Adjusting biaxial strain in the (10-10) plane to reach a chosen in-plane stress in CaZn2P2 (P-3m1)

This search looks for the biaxial strain in the (10-10) plane at which CaZn2P2 (P-3m1) reaches an in-plane stress of 3.538 GPa, within 0.400 GPa. I ran the calculations with PBEsol in VASP. Only the settings -3, -1.5, +1.5 and +3 % are open to me for calculations.

At +3 %, the first result was 4.280 GPa. The value so far is too high. Since more stretching needs more tensile stress, I moved to +1.5 %, which gave 2.273 GPa. I found no setting that gives 3.538 GPa within the tolerance. The settings +1.5 % and +3 % are adjacent, and their results lie on either side of the target without reaching it. Of the two, +3 % comes closest with 4.280 GPa. Interpolating linearly, the target would be reached at about +2.4 %.